## The thickness of a film with (110) faces at which InSb (zinc blende) attains a chosen minimum direct gap

We ask at which thickness of a film with (110) faces the minimum direct gap of InSb (zinc blende) reaches 0.72 eV, within 0.02 eV, and answer this with rev-vdW-DF2 calculations in VASP. Before the calculations reported here, each structure was relaxed with r2SCAN. Runs are available at 4.6, 6.9, 9.2 and 11.5 Å and at no other settings.

Our first calculation was done at 9.2 Å. It yields 0.68 eV. That falls short of the target. To find out which way the setting should move, we ran a second calculation at 11.5 Å, which gives 0.48 eV. We had moved the wrong way, so the next run was placed at 6.9 Å, on the other side. The result is 0.73 eV. This is within the tolerance of the target value, so the search ends here after three runs.

All of the runs described above are summarised in the following table, in chronological order.

| thickness (Å) | minimum direct gap (eV) |
|---|---|
| 9.2 | 0.68 |
| 11.5 | 0.48 |
| 6.9 | 0.73 |